## La2NiO4 (I4/mmm): finding the biaxial strain in the (001) plane that gives the wanted density

Here we look for a biaxial strain in the (001) plane that brings the density of La2NiO4 (I4/mmm) to 6.89 g/cm³. The tolerance is 0.01 g/cm³. The runs use r2SCAN in VASP. Keep the available settings in mind. They are -1, 0, +1 and +2 %, and nothing in between.

Our first setting is 0 %. It gives 7.06 g/cm³. With the value too high, we look to what we know: stretching a crystal usually lowers its density. This points to +2 %, which gives 6.89 g/cm³. That is within the tolerance, so the search stops here.